Target work function among films with (111) faces

Which of 10 films with (111) faces has a work function of 5.36 eV, within 0.09 eV? I calculate the work function with PBEsol in the unnamed code, one candidate at a time. The mean nearest-neighbour distance of each candidate is known from earlier calculations and is listed below.

```
candidate       crystal structure                     film  mean nearest-neighbour distance (Å)
Fe2Ni3Pt3(111)                  –   8 Å, Pt at the surface                                2.454
NbCd3(111)                      –  12 Å, Cd at the surface                                2.937
Sn(111)                       fcc                    5.6 Å                                3.194
Ti2Pd3Pt3(111)                  –   9 Å, Pd at the surface                                2.604
Ga3Au2Sb(111)                   –  14 Å, Sb at the surface                                2.646
Th2Pb3Bi3(111)                  –  11 Å, Bi at the surface                                3.301
CeMgAl6(111)                    –  10 Å, Mg at the surface                                2.873
Ru(111)                       fcc                    6.5 Å                                2.603
LaCeAl6(111)                    –  10 Å, La at the surface                                2.869
AcLaSc2(111)                    –   9 Å, Sc at the surface                                3.378
```

In earlier results for films with (111) faces, the work function mostly falls as the mean nearest-neighbour distance rises, so a larger mean nearest-neighbour distance points to a smaller work function. I picked candidates on that basis.

Starting with CeMgAl6(111), I obtain a work function of 4.09 eV. Since the value is below the target, I choose Fe2Ni3Pt3(111), whose mean nearest-neighbour distance is smaller at 2.454 Å. Its result is 5.48 eV. That is too high, so I take a crystal with a larger mean nearest-neighbour distance next: Ru(111), with 2.603 Å. It gives 5.20 eV. The search ends here with no match. Judging by what I have computed and by the rule I followed, the mean nearest-neighbour distance should lie between 2.454 Å and 2.603 Å. Among the candidates I have not yet tried, none lies there. Of all the crystals I did compute, Fe2Ni3Pt3(111) came closest, with 5.48 eV.